We sought the crystal among 11 crystals that contain nitrogen whose transverse speed of sound is 3.0 km/s, within 0.1 km/s. The transverse speed of sound was calculated for one candidate at a time with PET-OMAD-S in UPET 0.3.1. Each candidate is listed below with its known mean atomic mass.

```
candidate,structure,mean atomic mass (u)
Sc4AlInN6,Pmmm,33.8
Zn3GaN,Pm-3m,56.0
Sc3GaN4,I4/mmm,32.6
Zn3GaN4,P-43m,40.2
B4AsPN2,P-42m,22.1
ZrHf6InN8,Fm-3m,86.8
Zr2MoC2N,P3m1,52.7
MgSiN2,P3m1,20.1
BaCa2BiN,P4/mmm,88.1
HfZnN2,I4_1/amd,68.0
WMoN2,Pmm2,77.0
```

For crystals that contain nitrogen, earlier results indicate that the transverse speed of sound is mostly lower where the mean atomic mass is higher. The choice of candidates follows this trend.

1. The first candidate was Zr2MoC2N, with a transverse speed of sound of 4.4 km/s.
2. The value was too high. The next candidate, HfZnN2, has a higher mean atomic mass of 68.0 u, and it gave 3.2 km/s.
3. From the last two results, a linear estimate puts the target at a mean atomic mass of roughly 70.5 u. Among those left, WMoN2 is nearest with 77.0 u. It yielded 3.0 km/s.

It is therefore the crystal that was looked for. The search required three runs.